Search over biaxial strain in the (0001) plane for a target minimum direct gap in Ga3As2P (P3m1)

We asked at which biaxial strain in the (0001) plane the minimum direct gap of Ga3As2P (P3m1) reaches 0.509 eV, to within 0.010 eV, and answered this with optB86b-vdW calculations in VASP. The crystal structures used here had been relaxed beforehand with PBE. Only the settings -1.5, -0.75, 0, +0.75 and +1.5 % are accessible in these calculations.

A first run at 0 % gives 0.453 eV.

The result is too low, but with only one point the direction of change is unknown. A second run at -0.75 % gives 0.512 eV.

That result lies within the tolerance, so the search stops after two runs.